Finding a target basal-plane product of resistivity and mean free path among crystals that contain arsenic

The question is which of 13 crystals that contain arsenic comes within 1.0 ×10⁻¹⁶ Ω m² of a basal-plane product of resistivity and mean free path of 8.6 ×10⁻¹⁶ Ω m². Calculations with PBE in VASP check one candidate at a time.

The table lists the volume per atom of every candidate, taken from earlier calculations.

```
candidate  structure  volume per atom (Å³)
LaRu2As2      I4/mmm                 19.20
SrCo2As2      I4/mmm                 18.37
TiAs       NiAs type                 17.79
In3AsN2         P3m1                 19.95
SrRu2As2      I4/mmm                 20.09
Ga2BiAs          R3m                 28.55
Ga3AsN2         P3m1                 15.31
BaPd2As2      I4/mmm                 21.92
NiAs       NiAs type                 14.55
LiAs          P4/mmm                 16.29
NbAs       NiAs type                 17.67
In2AsN           R3m                 22.24
VWAsC            R3m                 12.91
```

Earlier results for crystals that contain arsenic show a trend: the volumes per atom and basal-plane products of resistivity and mean free path mostly rise together. This trend steers the choice of the next candidate.

The candidate SrRu2As2 goes first and gives 24.4 ×10⁻¹⁶ Ω m².

Since the value is too high, we choose NbAs, whose volume per atom is smaller at 17.67 Å³. Its result is 26.3 ×10⁻¹⁶ Ω m².

The result for NbAs breaks the expected trend and moves away from the target, so more than the volume per atom counts. Since the value is too high, we choose NiAs, whose volume per atom is smaller at 14.55 Å³. Its result is 8.4 ×10⁻¹⁶ Ω m².

The result matches the target of 8.6 ×10⁻¹⁶ Ω m² within the tolerance. This is the crystal the search looks for.